# Which of the crystals of space group R3m has the wanted elastic constant C13

Problem: which of 12 crystals of space group R3m has an elastic constant C13 of 148.3 GPa, within 6.0 GPa? I calculate the elastic constant C13 with SevenNet-l3i5 in SevenNet 0.13.0, one candidate at a time. From earlier calculations, the candidates have the following mean nearest-neighbour distances.

```
candidate   mean nearest-neighbour distance (Å)
Li4Mg2GaAu                               2.7962
Si3Ge7                                   2.4303
Ta5AlSiC3                                2.3122
Zr2GaNi8Ag                               2.5320
MgHgS2                                   2.5051
CoNiPt2Si8                               2.3501
GaHgSbTe                                 2.7215
Al2SbP                                   2.4703
Mg5Te4S                                  2.7069
CaZrPd2Sn2                               2.7331
TaVSiC                                   2.2112
GaPd5Pb                                  2.6337
```

Among crystals of space group R3m, a larger mean nearest-neighbour distance has mostly gone with a lower elastic constant C13 in earlier results, and this guides my choice. I start with TaVSiC, whose elastic constant C13 comes out as 180.2 GPa. The result is above the target. Next I try Ta5AlSiC3, whose mean nearest-neighbour distance is larger (2.3122 Å), and obtain 162.1 GPa. I draw a straight line through the last two results. It meets the target at a mean nearest-neighbour distance near 2.3892 Å, so I take CoNiPt2Si8, with 2.3501 Å, and get 144.3 GPa. The result is within the tolerance, so this is the crystal I wanted.